Finding the strain along [010] under uniaxial stress that gives HfO2 (Pnma) a target static permittivity

Using r2SCAN in the unnamed plane-wave code, the strain along [010] under uniaxial stress was adjusted from run to run to bring the static permittivity of HfO2 (Pnma) to 25.89, within 0.05. The available settings are limited to -3, -2, -1 and 0 %.

Starting at 0 %, the value obtained is 26.32.

The first run used a setting at one end of the available range, and its value was too high. Only settings on one side therefore remain, and the next is −1 %, which gives 25.92.

That lies close enough to 25.89, and the search stops after two runs.